What strain along [0001] under uniaxial stress brings the minimum direct gap of MgSiO3 (R3c) to 4.742 eV, within 0.040 eV? This was settled by calculations with PBE, using ABINIT. Calculations are restricted to the settings -3, -1.5, 0, +1.5 and +3 %, and no others can be run.

A first run was made at 0 % and gave 5.197 eV. Too high a value was obtained, and one run does not show which way to go. A second run at +1.5 % gave 4.986 eV. A straight line through the last two runs reaches the target at about +3.2 %. The nearest available setting, +3 %, was run next and gave 4.748 eV. With this result the target of 4.742 eV is reached within the tolerance, and the search was ended after three runs.